Problem: find the share of Te replaced by Se for which the maximum zone-centre vibration frequency of CaY2Te4 (P2/m) equals 232 cm⁻¹ within a tolerance of 1 cm⁻¹. Calculations use PBEsol in Quantum ESPRESSO 7.5. Consider only 25, 50, 75 and 100 %, since runs at any other setting are not possible here.

Start with 50 %. The result is 219 cm⁻¹. Since the value is too low and one run does not fix the direction, a second point is taken at 100 %. It gives 232 cm⁻¹. This lies within the tolerance, and the search ends.